## Finding the biaxial strain in the (0001) plane that gives SiC (P6_3mc) the wanted volume per atom

The target is a volume per atom of 10.82 Å³ for SiC (P6_3mc), within 0.06 Å³. I varied the biaxial strain in the (0001) plane and calculated each setting with PBEsol in GPAW. Any run would have to use one of 0, +1.5, +3 and +4.5 %.

Starting at +1.5 %, I got 10.69 Å³.

Right now the value is too low. Since stretching a crystal usually gives it more volume, I moved to +3 %. The value there is 10.97 Å³. The search ends without a match. The results for +1.5 % and +3 % bracket 10.82 Å³, and there is no setting between these two. Still, neither is close enough. I would report +1.5 %, which gives 10.69 Å³ and is the closer of the two. A linear estimate puts the crossing at about +2.2 %.